Search over pressure for the minimum direct gap of Li5BrCl4 (I4/mmm)

Looking for the pressure that gives Li5BrCl4 (I4/mmm) a minimum direct gap of 7.259 eV (within 0.005 eV). Using HSE03 in the unnamed code. Relaxation was done separately, with PBEsol. We can compute at 0, 4, 8, 12 and 16 GPa and at no other settings.

Started at 16 GPa. Result: 7.275 eV. The first run used the setting at one end of the range. Its value was too high. Only settings on one side are left, so 8 GPa is next. It gives 7.256 eV. The result is within the tolerance. The search is finished after two runs. Interpolated: 7.259 eV exactly at about 9.26 GPa.